We searched for the share of Si replaced by Ge at which the Debye temperature of Si (I4/mmm) equals 447 K to within 10 K. All runs used r2SCAN as implemented in GPAW. The calculations are limited to 0, 37.5, 62.5 and 87.5 %.

The starting point was 87.5 %, which gave 340 K. Starting at the limit of the range, the first run gave too low a value. The remaining settings all lie on one side of it. Of these, 62.5 % comes next. Its run gives 392 K. The last two runs define a straight line that meets the target at roughly 36 %. The nearest setting we could use was 37.5 %, and it gave 448 K. This lies within the tolerance of the target value. No further runs are needed.

The runs described in this section are listed below in the order of execution.

```
share replaced (%)  elastic Debye temperature (K)
87.5                                          340
62.5                                          392
37.5                                          448
```